Using Quantum ESPRESSO with PBE, mean nearest-neighbour distance is calculated candidate by candidate to find which of 13 crystals of space group Cm reaches 2.71 Å within 0.03 Å. The table below lists the known mean atomic mass of every candidate.

```
candidate    mean atomic mass (u)
Hf3W4Si5                   117.60
AlIn3N4                     53.43
Ti2Al3Cu                    40.04
NaLi2C3N3O3                 13.58
W3Si4Ge2                    89.90
GaIn4Sb4P                  104.70
TiTaSiGe                    82.38
TiCrCN                      31.47
AlGaIn6N8                   56.11
Sc4AlInN6                   33.81
Sb4As2PNF2                  71.99
In8SbAsP6                   81.32
Sc2Al3InN6                  30.81
```

Guided by earlier results for crystals of space group Cm, in which a higher mean atomic mass mostly accompanies a larger mean nearest-neighbour distance, the search picks candidates accordingly. The calculation for TiTaSiGe comes first and returns 2.59 Å. Since the value is too low, W3Si4Ge2 is tried next, having a higher mean atomic mass of 89.90 u. It yields 2.63 Å. The linear estimate for mean atomic mass is about 104.94 u. Of the remaining candidates, GaIn4Sb4P (104.70 u) is nearest and returns 2.69 Å. The result matches the target of 2.71 Å, so this crystal is the one sought.